Finding the thickness of a film with (100) faces that gives SiO2 (P4_12_12) a target ionisation energy

The task is to find the thickness of a film with (100) faces at which SiO2 (P4_12_12) has an ionisation energy of 7.956 eV, within 0.080 eV. Calculations with PBE in Quantum ESPRESSO 7.5 provide the answer. For this task, you pick your runs from 5.1, 7.6, 10.2 and 12.7 Å and from nothing else.

You start at 5.1 Å and obtain 8.513 eV. The first value is too high, and the setting behind it already lies at the edge of the range. The remaining candidates all lie on one side, and 10.2 Å comes next. It yields 7.121 eV. Between 5.1 Å and 10.2 Å the value crosses the target, so 7.6 Å comes next. It gives 8.001 eV. The value is within the tolerance, and the search ends after three runs.